**Selection of a crystal by electron affinity from sheets that contain lead**

Which of 9 sheets that contain lead has an electron affinity of 3.15 eV, within 0.08 eV? The electron affinity is calculated with r2SCAN in GPAW, one candidate at a time. The structures used here come from a prior relaxation with PBEsol. From earlier calculations, the band gap is known for each candidate. The values are:

| candidate | band gap (eV) |
|---|---|
| PbS | 1.956 |
| PbO | 3.105 |
| Sc2PbTe4 | 1.043 |
| Pb4Te3Se | 1.193 |
| PbSb2Te4 | 1.001 |
| MnPbI2Cl2 | 2.945 |
| ZnPbCl6 | 2.139 |
| Pb2TeSe | 1.130 |
| PbTe | 1.432 |

Previous results on sheets that contain lead indicate that the electron affinity is mostly smaller when the band gap is larger. This trend directs the search. For Pb2TeSe, the first candidate, the electron affinity is 3.37 eV. The value is too high. The candidate Pb4Te3Se has a larger band gap, 1.193 eV, and its result is 3.36 eV. The result exceeds the target. Next comes PbTe, whose band gap is larger at 1.432 eV. Result: 3.12 eV. This matches 3.15 eV within the tolerance. The search ends here.